The in-plane stress of WSe3 (P4/mbm) is to be brought to 0.266 GPa, within 0.030 GPa, by choosing the biaxial strain in the (001) plane. The calculations use VASP with PBE+D3(BJ). Calculations can be done at -1.5, -0.75, +0.75 and +1.5 % and at no other setting.

The search begins at −1.5 %, with a result of −0.310 GPa. It is known that more stretching needs more tensile stress. With the current value too low, the search continues at −0.75 %, which yields −0.146 GPa. The direction was right, but the step was too short. A run further on, at +0.75 %, gives 0.142 GPa. A linear estimate from the last two runs puts the target at about +1.40 %. The nearest available setting, +1.5 %, gives 0.266 GPa. With this value the target of 0.266 GPa is met, and no further run is needed.

Every run described above is included in the table below, which keeps the order in which the runs were made.

```
strain (%)  in-plane stress (GPa)
−1.5                       −0.310
−0.75                      −0.146
0.75                        0.142
1.5                         0.266
```